### Finding the biaxial strain in the (10-10) plane that gives NaFeN (P6_3mc) a chosen strain normal to the plane

In this part I wanted to find out at which biaxial strain in the (10-10) plane the strain normal to the plane of NaFeN (P6_3mc) reaches -0.6 %, within 0.1 %. To answer this I ran calculations with PBE in VASP 6.6.1. The settings available to me were -1, -0.5, +0.5 and +1 %, and no others.

For a starting point I chose -1 %. This gave 0.6 %. The value so far was too high. Since a crystal that is stretched in a plane usually gets thinner across it, I moved to -0.5 %, which gave 0.3 %. The straight line through the two most recent points meets the target at about +1.00 %, so I chose +1 % as the nearest possible setting. This gave -0.6 %. Because this result is within the tolerance of the target, I did not need any further runs.